Using UPET 0.3.1 with PET-MAD-S 1.6, we search for the biaxial strain in the (001) plane giving ZrH (P4_2/mmc) a mean nearest-neighbour distance of 2.043 Å, within 0.001 Å. The available settings are -0.8, 0, +0.8 and +1.6 %, and runs are limited to these.

The first run, at 0 %, gives 2.048 Å. The value so far is too high. Since stretching a crystal usually moves its atoms apart, the next run uses -0.8 %, which gives 2.043 Å. After two runs, -0.8 % gives 2.043 Å, which meets the target of 2.043 Å.